Searching among crystals of three elements for a prescribed mean nearest-neighbour distance

There are 13 crystals of three elements to choose from, and the aim is a mean nearest-neighbour distance of 2.6400 Å, within 0.0400 Å. Each candidate's mean nearest-neighbour distance is computed separately at the PBE+D3(BJ) level in VASP 6.6.1. The candidates, together with their mean atomic mass, already known, are set out below.

\begin{tabular}{lr}
\hline
candidate & mean atomic mass (u) \\
\hline
VPt2Te6 (C2/m) & 134.1 \\
BiTeF (P6\_3mc) & 118.5 \\
Bi3SbI12 (R3) & 142.0 \\
Cs3HI2 (P4/mmm) & 108.9 \\
Cu2Sb2Te5 (P-3m1) & 112.1 \\
PtAsBr (P3m1) & 116.6 \\
Bi4Te5Se (Cm) & 155.3 \\
ZrHf3Se8 (C2/m) & 104.9 \\
MgZn2O3 (Ama2) & 33.8 \\
Ga5Te3S2 (I4/mmm) & 79.6 \\
WTeS (P-3m1) & 114.5 \\
Mg3ZnO4 (Pm-3m) & 25.3 \\
CrMoS4 (P-6m2) & 46.0 \\
\hline
\end{tabular}

For crystals of three elements, previous results indicate that the mean nearest-neighbour distance tends to be larger when the mean atomic mass is higher. This tendency informs which candidate is tried. We begin with Cu2Sb2Te5, which gives 2.8418 Å. As the result exceeds the target, the next candidate should have a lower mean atomic mass. Ga5Te3S2, with 79.6 u, yields 2.6518 Å. As the value lies within the tolerance of the target, this crystal is the one sought, found after two runs.